For ThCr2B6 (Immm), the question was at which strain along [001] under uniaxial stress its volume per atom would equal 9.39 Å³, to within 0.01 Å³. Runs with SevenNet-l3i5 in SevenNet 0.13.0 were made to answer it. Only the settings -3, -2, -1 and 0 % were available for the runs.

The first value obtained, at 0 %, was 9.49 Å³. The value so far was too high. Since stretching a crystal usually gives it more volume, the next run used −2 %, which gave 9.43 Å³. Drawing a straight line through the last two results placed the target near −3.3 %. The closest setting available was −3 %, and it gave 9.40 Å³. The search was therefore finished, having reached 9.39 Å³ within the tolerance.